## Finding the thickness of a film with (11-20) faces that gives ZnTe (wurtzite) a chosen ionisation energy

The task here is to find the thickness of a film with (11-20) faces that brings the ionisation energy of ZnTe (wurtzite) to 5.36 eV, with a tolerance of 0.01 eV. The answer comes from calculations with AM05 using SIESTA. Calculations are available only at the following settings: 6.4, 8.6, 10.7 and 12.8 Å.

At 10.7 Å, the first calculation gives 5.21 eV.

Too low, then. One result alone does not show the direction, so the next run is at 8.6 Å. The result is 5.29 eV.

The change was in the right direction but not large enough. So we move further, to 6.4 Å, which gives 5.36 eV.

The result lies within the tolerance, so no further runs are needed.